Which of these 9 crystals of three elements has a formation energy of -2.0802 eV/atom, within 0.0500 eV/atom? We'll check them one by one, using r2SCAN in VASP 6.6.1.

We already know the mean nearest-neighbour distance of each candidate from earlier calculations. Here they are.

```
candidate	structure	mean nearest-neighbour distance (Å)
Mg2GaTl	F-43m	3.079
TaNb3C4	R-3m	2.234
ScNiAs	half-Heusler	2.511
MoSnS4	I-4	2.279
Li2CrO4	Cmcm	1.755
Rb2PtSi2	P-3m1	2.712
GaIn5N6	R3	2.071
GaAg6Sb	Pmm2	2.882
Hg2TeSe	P-4m2	2.740
```

Earlier results on crystals of three elements tell us something. Mean nearest-neighbour distances and formation energies mostly rise together there. A larger mean nearest-neighbour distance points to a higher formation energy. That guides the search. We start with ScNiAs. Its formation energy comes out at -1.0962 eV/atom. The value is too high, so we move to a smaller mean nearest-neighbour distance. We take GaIn5N6 (2.071 Å) and get -0.1984 eV/atom. That's the wrong way for GaIn5N6, even though the rule of thumb said otherwise. So the mean nearest-neighbour distance isn't everything. The search goes on. Since the value lies above the target, Li2CrO4 follows, with its smaller mean nearest-neighbour distance of 1.755 Å. It yields -2.0855 eV/atom. This crystal fits. The search ends here.